This search goes through 14 crystals that contain barium, calculating one formation energy at a time with WC in SIESTA, until one comes within 0.10 eV/atom of -1.00 eV/atom. Earlier calculations give the mean nearest-neighbour distance for every candidate, as shown in the following table.

```
candidate	structure	mean nearest-neighbour distance (Å)
BaTiO3	R3m	2.07
BaSrZr2O6	Cmmm	2.22
BaTi2PbO6	P4/mmm	2.13
BaAg2Se2	I4/mmm	2.89
BaSrMnCoO5	Pmmm	2.07
BaAgAs	P6_3/mmc	2.92
BaSr2Ti3O9	Cmmm	2.11
BaSrTi2O6	Amm2	2.09
BaSrTi2O6	Cm	2.07
Ba3Ti2SnO9	Cmmm	2.15
BaSrF4	P4/mmm	2.56
BaCa3Cl4F4	I4mm	2.58
BaTiS3	P6_3/mmc	2.60
BaTiTe3	P6_3/mmc	2.97
```

Among crystals that contain barium, earlier results suggest that the formation energy is mostly higher when the mean nearest-neighbour distance is larger. The search makes use of this trend. First, we calculate BaSrTi2O6 (Amm2). The result is -3.37 eV/atom. The value falls short of the target, so we go to a larger mean nearest-neighbour distance. For BaAg2Se2 (mean nearest-neighbour distance 2.89 Å), the result is -0.96 eV/atom. Since this is close enough to -1.00 eV/atom, we have found the crystal and stop here after two runs.